## Progress on finding the biaxial strain in the (100) plane that gives NiPdPt2Si4 (Pm) the wanted density

Using MACE-MPA-0 in MACE, we searched for the biaxial strain in the (100) plane that brings the density of NiPdPt2Si4 (Pm) to 9.468 g/cm³, with a tolerance of 0.030 g/cm³. Our runs are restricted to -2.4, -1.2, 0, +1.2 and +2.4 %, which means any answer must come from among these points.

Our starting point was 0 %, where the calculation gave 9.650 g/cm³. The value obtained so far was too high, and since stretching a crystal usually lowers its density, the search moved to +2.4 %, which gave 9.386 g/cm³. From a linear estimate based on the last two runs we expected the target at about +1.7 %, so we ran at +1.2 %, the closest setting available, and obtained 9.521 g/cm³. The settings +1.2 % and +2.4 % are neighbours, and the target of 9.468 g/cm³ lies between their results, yet both miss it by more than the tolerance allows. The closest result came from +1.2 %, at 9.521 g/cm³, and a linear interpolation suggests the target would be reached at about +1.7 %.